# Finding the biaxial strain in the (001) plane at which CoPtB2 (I-4m2) reaches a set density

I want the biaxial strain in the (001) plane at which CoPtB2 (I-4m2) has a density of 11.909 g/cm³, to within 0.008 g/cm³. The runs are RPBE calculations in SIESTA. My calculations are restricted to 0, +0.5, +1 and +1.5 %, so the answer has to come from those runs.

I start at +1.5 %, which gives 11.791 g/cm³. The last result is too low, and stretching a crystal usually lowers its density. I therefore chose +1 % as the next setting. Result: 11.848 g/cm³.

Taking the last two points as a straight line puts the target at roughly +0.46 %, so I go to +0.5 %, the nearest setting. It gives 11.904 g/cm³. The run at +0.5 % gives 11.904 g/cm³, which meets the target. I stop here after three runs.